Among 12 crystals that contain cadmium, we looked for a volume per atom of 26.6 Å³, within 0.6 Å³. The volume per atom was computed with PBEsol in VASP 6.6.1 for one candidate at a time. Below, the candidates are listed with their known mean atomic mass.

```json
[
  {"candidate": "ZnCd (C2/m)", "mean atomic mass (u)": 88.89},
  {"candidate": "MgCd3Te4 (P-43m)", "mean atomic mass (u)": 108.99},
  {"candidate": "ZnCd5S6 (P31m)", "mean atomic mass (u)": 68.32},
  {"candidate": "YCdPd (P-62m)", "mean atomic mass (u)": 102.58},
  {"candidate": "Cd5TeS4 (I-4m2)", "mean atomic mass (u)": 81.79},
  {"candidate": "Cd3BiP (Pmm2)", "mean atomic mass (u)": 115.44},
  {"candidate": "Cd4TeSeS2 (R3m)", "mean atomic mass (u)": 90.04},
  {"candidate": "ZnCdSiTe4 (I-4)", "mean atomic mass (u)": 102.33},
  {"candidate": "MgZnCd2S4 (Amm2)", "mean atomic mass (u)": 55.34},
  {"candidate": "Cd2SiO4 (spinel)", "mean atomic mass (u)": 45.27},
  {"candidate": "Lu2YCd3 (P-3m1)", "mean atomic mass (u)": 129.35},
  {"candidate": "MgZn2Cd3Te6 (P31m)", "mean atomic mass (u)": 104.82}
]
```

The choice of candidates followed a trend from earlier results for crystals that contain cadmium. In these, the mean atomic mass and the volume per atom mostly rise together. The first calculation, for ZnCd5S6, gives 23.8 Å³. To raise the result, we chose Cd5TeS4, whose mean atomic mass is higher (81.79 u). This gives 26.5 Å³. This is the crystal that was sought.